**Search among crystals of space group I-4m2 for a crystal with the wanted minimum direct gap**

Among 9 crystals of space group I-4m2, we look for one whose minimum direct gap equals 0.819 eV, within 0.040 eV, calculating one candidate after another with PBE+D3(BJ) in GPAW.

Earlier calculations give the volume per atom of each candidate, as listed below.

| candidate | volume per atom (Å³) |
|---|---|
| Al3SbAs2 | 24.760 |
| Ga3As2P | 22.293 |
| In3AsP2 | 26.369 |
| Al2GaSb3 | 28.948 |
| Al2GaAs2P | 22.045 |
| MgHg2SeS2 | 25.727 |
| Al2GaAs3 | 22.937 |
| Hg2PbSeS2 | 30.197 |
| Ge2CO2 | 12.259 |

For crystals of space group I-4m2, earlier results indicate that the volume per atom and the minimum direct gap mostly move in opposite directions. The search therefore picks candidates by their volume per atom.

The first candidate is Ge2CO2, with a minimum direct gap of 1.392 eV.

To bring the result down toward the target, we choose a larger volume per atom: Al2GaAs2P with 22.045 Å³, giving 1.407 eV.

The result for Al2GaAs2P increases the distance to the target, against expectation from its volume per atom. The search proceeds with other candidates. Since the value is too high, the next choice is Al2GaSb3, with a larger volume per atom of 28.948 Å³. The calculation returns 0.800 eV.

This meets the target of 0.819 eV, and the search stops after three runs.